This search looked for a volume per atom of 8.9 Å³, within 0.8 Å³, among 15 crystals that contain indium. The volume per atom was computed candidate by candidate with PBE in VASP.

The table below gives the known mean atomic mass of every candidate.

| candidate | mean atomic mass (u) |
|---|---|
| Li2InFeSe4 (I-4m2) | 63 |
| InNi2Bi (Immm) | 110 |
| TbGa2In2Co (Cmcm) | 98 |
| InSbTe3 (Immm) | 124 |
| Al4GaIn2As7 (Imm2) | 67 |
| Al3In (I4/mmm) | 49 |
| InBN2 (Pmmn) | 38 |
| GaInSnO5 (P2/m) | 48 |
| GaIn2N3 (Cm) | 57 |
| InBTeF4 (F-43m) | 47 |
| AlGa2InAs4 (R3m) | 73 |
| InCd3 (R-3m) | 113 |
| CrInH2O4 (Pm) | 29 |
| Cs2InBiBr4Cl2 (I4/mmm) | 98 |
| Sc4InN5 (Immm) | 36 |

For crystals that contain indium, earlier results indicated that the volume per atom was mostly larger when the mean atomic mass was higher. Candidates were picked on that basis.

First, InNi2Bi was calculated. Its volume per atom came out as 17.7 Å³. Too high. A lower mean atomic mass was sought, and AlGa2InAs4, at 73 u, gave 25.1 Å³. AlGa2InAs4 did not follow the rule of thumb: its result moved away from the target. Factors besides the mean atomic mass played a part, and further candidates were calculated. Since the value exceeded the target, CrInH2O4 was chosen for its lower mean atomic mass of 29 u. Its result was 9.2 Å³. It matched 8.9 Å³ within the tolerance, which identified it as the crystal looked for. The search took three runs.